At what biaxial strain in the (110) plane does Mn2Al (I4/mmm) arrive at a volume per atom of 11.521 Å³, give or take 0.020 Å³? The search below answers this with MACE-MPA-0 calculations in MACE 0.3.16. Runs are available at -1, -0.5, 0, +0.5 and +1 % and at no other settings.

The search begins at 0 %, where the result is 11.670 Å³. So far the result is too high. Physics offers a guide here: stretching a crystal usually gives it more volume. Following that hint, the next run uses -0.5 % and yields 11.598 Å³.

On a linear estimate, the target lies at about -1.03 %. The nearest setting that can be used is -1 %, and it gives 11.521 Å³. This is within the tolerance of the target value, so no further runs are needed.